The question in this section is which of 11 crystals of space group C2/m has a maximum zone-centre phonon frequency without LO shift of 703.32 cm⁻¹, to within 20.00 cm⁻¹. The maximum zone-centre phonon frequency without LO shift was calculated one candidate at a time with PET-OMat-S in UPET.

The following table shows the bulk modulus of each candidate, which was obtained in earlier calculations.

| candidate | bulk modulus (GPa) |
|---|---|
| NiCu6 | 153 |
| Ta3VC4 | 297 |
| Ta6CN2 | 252 |
| CrW7 | 283 |
| TaNbV2C4 | 281 |
| Co2PdPtO4 | 188 |
| RbKHo2S4 | 44 |
| Na5I2Cl3 | 18 |
| Li2FeCoO4 | 115 |
| Li4BrCl3 | 29 |
| Co2AuBiO4 | 151 |

The choice of candidates was guided by earlier results for crystals of space group C2/m, in which a higher bulk modulus is mostly accompanied by a higher maximum zone-centre phonon frequency without LO shift. The first candidate is Na5I2Cl3, and its maximum zone-centre phonon frequency without LO shift comes out as 187.90 cm⁻¹. As this is too low, a crystal with a higher bulk modulus was needed, and TaNbV2C4, at 281 GPa, gives 672.62 cm⁻¹. Since the result is too low, I moved to Ta3VC4, whose bulk modulus is higher at 297 GPa, and this gives 717.59 cm⁻¹. The result is within the tolerance of the target, which means this is the crystal being looked for. The search took three runs.